Among 11 point defects in crystals that contain iodine, I look for one with a defect formation energy of 1.027 eV, allowing 0.100 eV either way. Each candidate is calculated separately with MACE-MPA-0+D3(BJ) in MACE. For each candidate, the maximum shift of a host atom is known from earlier calculations and is given here.

```
candidate,crystal structure,defect,max. shift of a host atom (Å)
Sb2SeSI2,Pmn2_1,"Sb-on-S antisite, cell of 24 atoms",0.21
Bi2I5Br,Cm,"Bi interstitial, cell of 25 atoms",1.74
ZrI2Cl2,P2/c,"Cu interstitial, cell of 31 atoms",0.39
BiI,C2/m,"I vacancy (site 1 of 2), cell of 23 atoms",0.51
LiAuI4,P2_1/c,"Li-on-Au antisite, cell of 24 atoms",0.93
ThTe2I2,C2/m,"Te vacancy (site 2 of 2), cell of 29 atoms",1.82
Cs2ZrI3Br3,R3m,"Cs vacancy (site 2 of 2), cell of 35 atoms",0.07
Cd2Hg2I5Cl3,Pmm2,"I interstitial, cell of 25 atoms",1.97
BiTeI,P3m1,"Bi vacancy, cell of 26 atoms",0.15
Rb2PtI6,Fm-3m,"I vacancy, cell of 35 atoms",0.22
RbKIBr,P4/mmm,"Br vacancy, cell of 31 atoms",0.29
```

Earlier results for point defects in crystals that contain iodine show that those with a larger maximum shift of a host atom mostly have a lower defect formation energy. I use this to guide my choice. I begin the search with the I vacancy in Rb2PtI6 and obtain a defect formation energy of 1.526 eV. Since the value is too high, I choose a crystal with a larger maximum shift of a host atom, namely the I vacancy in BiI at 0.51 Å. Its result is 1.020 eV. This candidate is the one I wanted, found after two runs.